We want to find the biaxial strain in the (0001) plane at which AlB5N6 (R32) has a band gap of 3.72 eV, allowing 0.01 eV either way. Each run is a calculation with PBE+D3(BJ) in Quantum ESPRESSO. Runs are available at -2, -1, 0, +1 and +2 % and at no other settings.

A first calculation at +2 % yields 3.65 eV. The value from the first run, made at the end of the range, is too low. The remaining settings all lie on one side, so 0 % comes next. It yields 3.79 eV. A linear estimate from the last two runs points to about +1.0 %. The nearest setting available is +1 %, and there the result is 3.72 eV. That result is close enough to 3.72 eV, and we can stop.